# Si5Sn3 (Cm): finding the strain along [100] under uniaxial stress that gives a wanted density

The question is which strain along [100] under uniaxial stress gives Si5Sn3 (Cm) a density of 4.323 g/cm³, within 0.004 g/cm³. It was answered by calculations with LDA in VASP. Calculations are available only at the following settings: -3.6, -2.4, -1.2 and 0 %.

At 0 %, the starting point, the result is 4.234 g/cm³. The value so far is too low. Since stretching a crystal usually lowers its density, the next setting to try is -2.4 %, which gives 4.293 g/cm³. A straight-line estimate through the last two runs lands at about -3.6 %. Since -3.6 % is the nearest available setting, that was run next, giving 4.322 g/cm³. This is within the tolerance of the target, so the search stops here after three runs.